The change in volume per atom of Ba2SrTi3O9 (Cmmm) is to be brought to −2.248 %, within 0.300 %, by choosing the pressure. PBE calculations in VASP 6.6.1 are used. Runs can be made at 4, 8, 12 and 16 GPa only.

The first run is made at 16 GPa. The result is −7.797 %. A result that is too low at an extreme setting leaves settings on one side only. The search therefore continued with 8 GPa. This run gave −4.313 %. A straight line through the last two runs reaches the target at about 3.3 GPa. The nearest available setting is 4 GPa. It gives −2.284 %. The value is within the tolerance of the target, so the search stopped.